Al3GaO6 (R3) and share of Al replaced by Sc: a step-by-step search for a wanted band gap

Here we search for the share of Al replaced by Sc that brings the band gap of Al3GaO6 (R3) to 7.13 eV, to within 0.02 eV. Each trial is a calculation with PBE0 in VASP 6.6.1. Before these calculations, the crystal structures had already been relaxed with a different method, PBE. Only 0, 33.3, 66.7 and 100 % are available as settings for the runs, and any answer must be chosen from among them.

To get started, we calculate at 33.3 % and obtain 6.97 eV. The value is below the target. Since one run does not show the direction, we try 66.7 % next and get 6.95 eV. The direction of the last step was wrong, so we switch to the other side with a run at 0 %. This yields 7.13 eV. That result is close enough to the target, 7.13 eV, and the search ends after three runs.